We're looking through 14 crystals that contain gallium for a band gap of 2.27 eV, with a tolerance of 0.10 eV. The band gap of each candidate is calculated with PBEsol in VASP as we go.

From earlier calculations we already know the mean nearest-neighbour distance of each candidate:

<table>
<tr><th>candidate</th><th>mean nearest-neighbour distance (Å)</th></tr>
<tr><td>Ba2LiGaO4 (P4/mmm)</td><td>2.0803</td></tr>
<tr><td>ZnGa2Te4 (I-4)</td><td>2.6351</td></tr>
<tr><td>GaInTeS2 (Cc)</td><td>2.3926</td></tr>
<tr><td>BaGa2O4 (Cc)</td><td>1.9602</td></tr>
<tr><td>GaRe3 (Cmcm)</td><td>2.6150</td></tr>
<tr><td>Al3Ga2InAs2P4 (Cm)</td><td>2.3896</td></tr>
<tr><td>Al3GaO6 (R32)</td><td>1.8695</td></tr>
<tr><td>Al2GaBP4 (P3m1)</td><td>2.2132</td></tr>
<tr><td>Ga3SbAs2P2 (Cm)</td><td>2.4121</td></tr>
<tr><td>Ti3Al2Ga (C2/m)</td><td>2.7797</td></tr>
<tr><td>Al4Ga3As2P5 (R3m)</td><td>2.3788</td></tr>
<tr><td>Al4GaIn5As6P4 (Pm)</td><td>2.4510</td></tr>
<tr><td>GaIn2N3 (I-4m2)</td><td>2.0635</td></tr>
<tr><td>AlGa2As2N (Imm2)</td><td>2.2146</td></tr>
</table>

So for crystals that contain gallium, earlier results say the mean nearest-neighbour distance and the band gap mostly move in opposite directions. A larger mean nearest-neighbour distance tends to mean a smaller band gap, and we pick on that basis. Our first calculation is for AlGa2As2N, which comes to 0.00 eV. This undershoots. The search turns to Al3GaO6, whose mean nearest-neighbour distance is smaller at 1.8695 Å. The result is 4.82 eV. If the change between the last two results were linear, the target would sit at a mean nearest-neighbour distance of about 2.0521 Å. Among those left, GaIn2N3 is closest at 2.0635 Å. It gives 0.00 eV. From a straight line through the last two results, we'd want a mean nearest-neighbour distance around 1.9721 Å. That points to BaGa2O4 (1.9602 Å), with a result of 3.01 eV. Between 1.9602 Å and 2.0635 Å: that's the mean nearest-neighbour distance the wanted crystal should have, judging by the results and the rule we followed. Unfortunately, none of the untried candidates has a mean nearest-neighbour distance in that interval, so there's nothing left to pick. Of the four runs we made, the one that got nearest was for BaGa2O4, at 3.01 eV.